Matching a target band gap within a set of crystals that contain nitrogen

We want to find, among 10 crystals that contain nitrogen, one with a band gap of 1.146 eV (within 0.060 eV). Each candidate is calculated in turn using optB88-vdW in CP2K. The atomic positions and cell shapes were taken from a prior PBEsol relaxation.

Each candidate's mean atomic mass is known beforehand and shown below.

```
candidate   structure  mean atomic mass (u)
HfTaNbN3         Imm2                  82.4
Sc2InN3          Immm                  41.1
HfNb2MoN4        P2/m                  64.5
Sc3Al2GaN6       P3m1                  28.5
YZr3HfAlN2       P3m1                  74.5
YAl2N3          P-3m1                  30.8
As3N5            Imm2                  36.9
B3PN2           I-4m2                  15.2
Sc3AlInN5         R3m                  34.7
HfTi2N3         P-3m1                  52.7
```

Earlier results for crystals that contain nitrogen suggest that a higher mean atomic mass usually goes with a smaller band gap, and we use that to guide the choice.

The first candidate is YZr3HfAlN2, with a band gap of 0.000 eV. This is too low. Going to a lower mean atomic mass leads to Sc2InN3, at 41.1 u, which gives 1.145 eV. This crystal matches the target within tolerance, which ends the search.